The aim is to set the strain along [0001] under uniaxial stress so that WS2 (R3m) reaches a band gap of 0.998 eV, to within 0.008 eV. Calculations with PBE+D3(BJ) in GPAW are used for this. Calculations can be run at -1, 0, +1 and +2 %, and at no other setting.

We start at 0 %. The result is 0.894 eV. That is too low. A second point is needed to see the trend. At -1 % the value is 0.843 eV. Fit a straight line to the last two points. It meets the target at about +2.0 %. So the next run is at +2 %, the nearest setting, and gives 0.996 eV. Done. At +2 % we get 0.996 eV, which meets the target of 0.998 eV.